Which of the films with (11-20) faces has the wanted electron affinity

Which of 9 films with (11-20) faces has an electron affinity of 5.1 eV, within 0.1 eV? The electron affinity is calculated for one candidate at a time with PBE in CP2K 2026.2. Before these calculations, all crystal structures had been relaxed with LDA. For each candidate, the band gap is already known from earlier calculations. The values follow.

| candidate | crystal structure | film | band gap (eV) |
|---|---|---|---|
| Al2CO(11-20) | P-6m2 | 8.6 Å | 2.70 |
| NaCNO(11-20) | R3m | 3.5 Å | 5.03 |
| Al2Ga3As2P3(11-20) | R3m | 5.8 Å | 0.31 |
| Ga3AsP2(11-20) | P3m1 | 7.7 Å | 1.09 |
| Al2InBSb4(11-20) | R3m | 8.4 Å | 0.59 |
| MgSnTeS(11-20) | R3m | 18.3 Å | 0.47 |
| Ga3SbP2(11-20) | P3m1 | 7.9 Å | 0.87 |
| MgGeO3(11-20) | R-3 | 4.9 Å | 2.79 |
| Ga2AsP(11-20) | R3m | 3.9 Å | 1.69 |

Earlier results on films with (11-20) faces give a trend. Where the band gap is larger, the electron affinity is mostly smaller. The choice of candidate follows it.

First comes Ga3SbP2(11-20), with an electron affinity of 4.1 eV. This is below the target. A candidate with a smaller band gap is needed, and Al2Ga3As2P3(11-20) (0.31 eV) is chosen. It gives 5.1 eV. This crystal matches the target. The search ends after two runs.